Which of 9 crystals of space group Cm has a minimum direct gap of 0.53 eV, within 0.10 eV? The minimum direct gap is calculated for one candidate at a time, with PBEsol in VASP.

The following table gives the mean nearest-neighbour distance of the candidates, as obtained in earlier calculations.

| candidate | mean nearest-neighbour distance (Å) |
|---|---|
| AlB3P2N2 | 1.7410 |
| In5AsP4 | 2.5536 |
| Mg3SeS2 | 2.4636 |
| GeB12C2 | 1.6545 |
| Ga4InBN6 | 1.8313 |
| Zn3HgSe4 | 2.4682 |
| SrHfTa2O8 | 1.9787 |
| Al2GaB2N5 | 1.6866 |
| Cd6Te5Se | 2.7537 |

Earlier results for crystals of space group Cm show that those with a larger mean nearest-neighbour distance mostly have a smaller minimum direct gap. This guides the choice of the next candidate. The first candidate is AlB3P2N2, and its minimum direct gap comes out as 0.68 eV. The result exceeds the target. The next candidate therefore has a larger mean nearest-neighbour distance: Ga4InBN6 (1.8313 Å), which gives 1.40 eV. Against expectation, the result for Ga4InBN6 is further from the target than before. Other factors besides the mean nearest-neighbour distance must play a role. We continue. Since the value lies above the target, SrHfTa2O8 follows, with its larger mean nearest-neighbour distance of 1.9787 Å. It yields 3.48 eV. The calculation for SrHfTa2O8 does not follow the rule of thumb, since it moved away from the target. The mean nearest-neighbour distance alone is therefore not decisive, and the search continues. Since the value lies above the target, Cd6Te5Se follows, with its larger mean nearest-neighbour distance of 2.7537 Å. It yields 0.53 eV. Since this is within the tolerance, this crystal is the one that was looked for.